At which biaxial strain in the (010) plane does the band gap of RbHO (P2_1/m) come to 4.992 eV, within 0.007 eV? The search answers this with HSE06 calculations in VASP 6.6.1. These calculations start from structures relaxed with PBEsol. Calculations are available only at -0.75, 0, +0.75 and +1.5 %.

The starting point is -0.75 %. There the value is 5.033 eV.

A value that is too high came from the first run. That run used a setting at the end of the range. The remaining candidates all lie on one side. +0.75 % comes next. The result is 4.938 eV.

By a straight line through the last two results, the target lies at about -0.10 %. Of the available settings, 0 % is nearest. It yields 4.990 eV.

The target of 4.992 eV is reached within the tolerance. The search ends after three runs.